EuAl3Ga (I-4m2): in-plane stress against biaxial strain in the (001) plane

Which biaxial strain in the (001) plane gives EuAl3Ga (I-4m2) an in-plane stress of -0.740 GPa, within 0.100 GPa? This is found by calculation, with SevenNet-l3i5 in SevenNet. The choice is restricted to -2, -1, +1 and +2 %.

The first run, at -2 %, gives -1.440 GPa. The value so far is too low. Since more stretching needs more tensile stress, the next setting is +1 %, on the side this points to. It gives 0.659 GPa. The last two runs, joined by a straight line, point to about -1.0 %. The run is made at -1 %, the nearest setting, and gives -0.699 GPa. The result is within the tolerance. The search is complete after three runs.